Among 14 crystals that contain zirconium, we look for one with a formation energy of -3.0465 eV/atom within 0.1000 eV/atom. The formation energy is calculated for one candidate at a time with PBE in SIESTA 5.4.2.

For each candidate, the volume per atom has been calculated before. These values are summarised in the table that follows.

| candidate | volume per atom (Å³) |
|---|---|
| Zr2TiNbN4 (Cmmm) | 11.3 |
| ZrHfNb2W2 (Imm2) | 19.3 |
| Zr2Ta2ReW (C2/m) | 19.3 |
| Zr2Pb2P3Cl3 (P-6m2) | 23.4 |
| ZrHf (CsCl type) | 22.7 |
| BaSrZr2O6 (Cmmm) | 14.8 |
| ZrSiGe2 (R3m) | 25.5 |
| ZrHfSi2O8 (I-4m2) | 11.1 |
| ZrTiC (R3m) | 15.2 |
| Zr3HfS8 (Pmm2) | 20.8 |
| BaCaZr2O6 (P4/mmm) | 14.7 |
| Sr2ZrTiO6 (P4mm) | 13.5 |
| ZrCuSn2 (P4/nmm) | 20.6 |
| Ba2ZrHf3Sn2O12 (Cm) | 14.8 |

Earlier results are available for crystals that contain zirconium. They show that the formation energy mostly rises with the volume per atom, so a larger volume per atom points to a higher formation energy. This guides the selection.

1. Starting with Zr2Pb2P3Cl3, the result is -0.7073 eV/atom.
2. This result is too high, so the next candidate should have a smaller volume per atom. It is ZrTiC, with a volume per atom of 15.2 Å³, and gives -0.6679 eV/atom.
3. Against expectation, the result for ZrTiC is further from the target. The volume per atom gives only a rough guide. Since the value is too high, ZrHfSi2O8 is taken next for its smaller volume per atom of 11.1 Å³. The result is -3.1392 eV/atom.

This value is within the tolerance. The search ends with this crystal, after three runs.